# Tuning the density of HfV2MoN4 (P2/m) by biaxial strain in the (001) plane

This memo reports a search for the biaxial strain in the (001) plane at which HfV2MoN4 (P2/m) has a density of 9.24 g/cm³, to within 0.02 g/cm³. All runs use PBE in VASP 6.6.1. Only the following settings can be checked: -2.4, -1.6, -0.8 and 0 %.

At 0 %, the starting point, the result is 9.02 g/cm³. The value so far is too low. Since stretching a crystal usually lowers its density, the next run moves to −1.6 %, which gives 9.24 g/cm³. This lies within tolerance of the target of 9.24 g/cm³, and the search ends after two runs.